A target electron affinity among films with (11-20) faces that contain arsenic

We have 8 films with (11-20) faces that contain arsenic. We want one with an electron affinity of 3.700 eV, give or take 0.020 eV. Each candidate is calculated in turn with HSE06 in VASP 6.6.1. The crystal structures were relaxed beforehand with PBE. Earlier calculations give the band gap of each candidate. The table lists these values.

\begin{tabular}{lrrr}
\hline
candidate & crystal structure & film & band gap (eV) \\
\hline
GaInAs2(11-20) & P3m1 & 8.4 Å & 1.75 \\
GaInAsP(11-20) & R3m & 4.1 Å & 2.50 \\
Mg2Sn2As3P(11-20) & – & 9 Å, P at the surface & 1.16 \\
GaIn2As3(11-20) & P3m1 & 8.6 Å & 1.49 \\
GaIn2As2P(11-20) & P3m1 & 4.2 Å & 2.31 \\
AlGaInAs3(11-20) & P3m1 & 8.3 Å & 1.81 \\
In2SbAs(11-20) & P3m1 & 9.0 Å & 1.41 \\
Mg2AsI(11-20) & R3m & 4.4 Å & 2.57 \\
\hline
\end{tabular}

The trend holds within films with (11-20) faces that contain arsenic. Earlier results link a larger band gap to a smaller electron affinity in most cases. So the band gap guides the choice.

First candidate: Mg2AsI(11-20), with an electron affinity of 3.120 eV. Below the target, so we move to a smaller band gap. AlGaInAs3(11-20) (1.81 eV) yields 3.706 eV. This is the crystal we were looking for. Its result matches the target, 3.700 eV.